# Finding a crystal with a chosen volume per atom among crystals that contain gallium

The aim is to find which of 11 crystals that contain gallium has a volume per atom of 10.4 Å³, to within 0.5 Å³. The volume per atom is calculated with SOGGA11 in VASP, one candidate at a time.

Known values of mean atomic mass for the candidates are as follows.

```
candidate   structure  mean atomic mass (u)
ScGaN2         P4/nmm                 35.67
Ga4SbP3         P-43m                 61.70
AlGa3Sb4         Amm2                 90.40
AgGaS2          I-42d                 60.43
Ba2Al3GaO8         P3                 39.52
BaAlGaO4         P6_3                 42.58
InGaZnO4          R3m                 44.85
V2GaC        P6_3/mmc                 45.90
GaN          wurtzite                 41.87
Ga4BiP3         P-43m                 72.60
Ga4AsP3         P-43m                 55.84
```

In earlier results for crystals that contain gallium, a larger volume per atom was mostly found where the mean atomic mass was higher. This relation, limited to crystals that contain gallium, is used to select candidates.

The first candidate is Ba2Al3GaO8, with a volume per atom of 16.0 Å³. The value is too high. A crystal with a lower mean atomic mass is taken next, ScGaN2 (35.67 u), and gives 10.5 Å³. Being within the tolerance, this crystal satisfies the search, and no further candidates are examined.